For TaC (rock salt), we seek the share of Ta replaced by Ti at which the mean nearest-neighbour distance equals 2.204 Å within 0.003 Å, using MACE-MPA-0 calculations in MACE. For reference, the available settings are 0, 33.3, 66.7 and 100 %, and no others.

We begin at 100 %, which gives 2.166 Å. Since the first run already used the outermost setting and fell short, only one side of the range is left to try. With 33.3 %, the value comes out at 2.204 Å. The value is now close enough to 2.204 Å, and the search ends after two runs.